# Matching a desired Debye temperature within crystals of space group P-43m

Which of 10 crystals of space group P-43m has a Debye temperature of 602.44 K, within 20.00 K? To answer this, the Debye temperature is calculated candidate by candidate at the PET-MAD-S 1.6 level using UPET 0.3.1. The candidates are listed below together with their mean nearest-neighbour distance, as obtained in earlier calculations.

```
candidate  mean nearest-neighbour distance (Å)
Ga4AsP3                                  2.377
Cs4SnS4                                  2.907
Rb4SnS4                                  2.832
MgBe7C4                                  1.917
B4SbAs3                                  2.113
Ga4As3N                                  2.203
In4Sb3P                                  2.691
Zn3As2P4                                 2.430
Ti4GeC3                                  2.115
K4SnS4                                   2.766
```

Previous results for crystals of space group P-43m reveal an inverse correlation: those with a larger mean nearest-neighbour distance mostly exhibit a lower Debye temperature. This informs the order of evaluation.

The first candidate, In4Sb3P, gives a Debye temperature of 205.90 K. The result is below the target, so Ga4As3N, with a smaller mean nearest-neighbour distance of 2.203 Å, is calculated next and gives 352.67 K. As this falls short of the target, a crystal with a smaller mean nearest-neighbour distance is chosen next: MgBe7C4, with 1.917 Å, which gives 1239.78 K. A straight line through the last two results places the target at a mean nearest-neighbour distance of about 2.122 Å. Of the remaining candidates, Ti4GeC3 (2.115 Å) comes closest and gives 302.08 K. From a linear estimate through the last two points, the target should lie at a mean nearest-neighbour distance of approximately 2.052 Å. We therefore calculate B4SbAs3 (2.113 Å), the nearest remaining candidate, obtaining 593.27 K. Agreement with 602.44 K is achieved within the tolerance, identifying this crystal as the one sought.